Thickness of a film with (001) faces as a control parameter for the ionisation energy of Na3SbS4 (I-43m)

The aim here is to find the thickness of a film with (001) faces at which the ionisation energy of Na3SbS4 (I-43m) equals 6.91 eV to within 0.01 eV. The calculations use HSE06@PBE as implemented in GPAW 26.7.0. The geometries had been optimized with r2SCAN prior to the calculations reported here. Calculations are available only at 7.1, 10.7, 14.2 and 17.8 Å.

A first calculation at 7.1 Å yields 7.16 eV. A value that is too high at the extreme setting of the range leaves only one direction open. The search continued with 10.7 Å and obtained 6.98 eV. The result approached the target but did not reach it. A further step to 17.8 Å gives 6.89 eV. Because the target lies between the values at 10.7 Å and 17.8 Å, the search continues at 14.2 Å, where the result is 6.91 eV. This lies within the tolerance, and the search ends after four runs.